### Tuning the minimum direct gap of ZrPtSnSe6 (R3) by varying the biaxial strain in the (0001) plane

This search looked for the biaxial strain in the (0001) plane that gave ZrPtSnSe6 (R3) a minimum direct gap of 0.511 eV, within 0.020 eV. The minimum direct gap was calculated with rev-vdW-DF2, using VASP 6.6.1. We were able to run the calculations at -1.6, -0.8, 0, +0.8 and +1.6 % and at no other settings.

The first setting tried was 0 %, and the result was 0.773 eV.

The value was above the target. Since one run could not show the direction, a second run was made at +1.6 %, which gave 0.505 eV. This result was close enough to the target of 0.511 eV, and the search was stopped after two runs.